At which pressure does the lattice parameter b of Si4Sn3C (Pm) reach 3.756 Å, within 0.002 Å? Calculations with SevenNet-0 in SevenNet 0.13.0 should answer this. The choice is limited to 0, 0.5, 1 and 2 GPa. Settings in between can't be run.

A first run at 0.5 GPa comes out at 3.766 Å. So far the result is too high. We know that pressure usually shortens the lattice parameters. That points to 2 GPa, which gives 3.738 Å.

Going by a straight line through the last two results, the target should be near 1.04 GPa. At 1 GPa, the nearest setting, we get 3.756 Å. This meets the target, and we stop.